Co (hcp): the pressure that gives a density of 9.49 g/cm³ within 0.01 g/cm³ is sought. Each run uses PBEsol in the unnamed plane-wave code. The available settings are -2, -1, 0, 0.3, 0.7, 1.5, 3, 5, 7.5 and 10 GPa, and no others can be run.

At 0 GPa the result is 9.43 g/cm³. As pressure raises the density, a value that is too low calls for a step toward 0.3 GPa. That run gives 9.44 g/cm³. The last two runs put the target at about 1.80 GPa on a straight line. The closest setting, 1.5 GPa, gives 9.49 g/cm³. That meets the target of 9.49 g/cm³ within tolerance. Search closed after three runs.